We calculate the effective hole mass of GeSnSe2S2 (single layer) with r2SCAN in VASP at several values of the strain along a shortest lattice vector under uniaxial stress until it equals 0.471 mₑ within 0.005 mₑ. The search is restricted to the settings -2.4, -1.2, 0, +1.2 and +2.4 %.

At 0 %: 0.445 mₑ.

Too low, but which way to go is not yet known. At +2.4 %: 0.503 mₑ.

Drawing a straight line through the last two results gives roughly +1.1 %. The closest setting, +1.2 %, yields 0.472 mₑ.

This lies within the tolerance. Done after three runs.